Finding the strain along [110] under uniaxial stress that gives Si7C (P-4m2) a chosen volume per atom

For Si7C (P-4m2), the volume per atom should reach 17.489 Å³, within 0.030 Å³. The task is to find the strain along [110] under uniaxial stress at which this happens. Each run is an r2SCAN calculation in VASP. The set of possible settings is -3, -1.5, 0, +1.5 and +3 %, and no others can be run.

The first run, at -1.5 %, gives 17.230 Å³.

So far the result is too low. Since stretching a crystal usually gives it more volume, the next setting should be +1.5 %. The run with +1.5 % gives 17.482 Å³. The result matches 17.489 Å³ within the tolerance. So the search stops after two runs.